Which of 9 crystals of space group Cm has an effective electron mass of 0.12 mₑ, within 0.01 mₑ? We calculate the effective electron mass one candidate at a time with LAK in VASP. All crystal structures had been relaxed with PBEsol before these calculations. Earlier calculations give the minimum direct gap of each candidate. They are listed below.

<table>
<tr><th>candidate</th><th>minimum direct gap (eV)</th></tr>
<tr><td>Si9Ge</td><td>1.49</td></tr>
<tr><td>Al3GaIn2N6</td><td>2.46</td></tr>
<tr><td>GaIn2P3</td><td>1.78</td></tr>
<tr><td>Cs2Ge2I3Br3</td><td>0.52</td></tr>
<tr><td>K2Ge2I3Br3</td><td>0.59</td></tr>
<tr><td>Ge2TeS</td><td>0.65</td></tr>
<tr><td>GaB4P5</td><td>1.11</td></tr>
<tr><td>Rb2Ge2I3Br3</td><td>0.46</td></tr>
<tr><td>ZrSnPb2O6</td><td>3.25</td></tr>
</table>

Earlier results for crystals of space group Cm show that a larger minimum direct gap mostly goes with a larger effective electron mass. This guides the choice. The first candidate is GaB4P5. Its effective electron mass comes out as 0.31 mₑ. This is too high, so we pick a crystal with a smaller minimum direct gap: Rb2Ge2I3Br3, at 0.46 eV. It gives 0.08 mₑ. Fitting a straight line to the last two results points to about 0.57 eV in minimum direct gap. Among those left, K2Ge2I3Br3 is nearest with 0.59 eV. Its result is 0.10 mₑ. Too low. Next is Ge2TeS, whose minimum direct gap is larger, at 0.65 eV. The result is 0.12 mₑ. This crystal fits, and the search is done after four runs.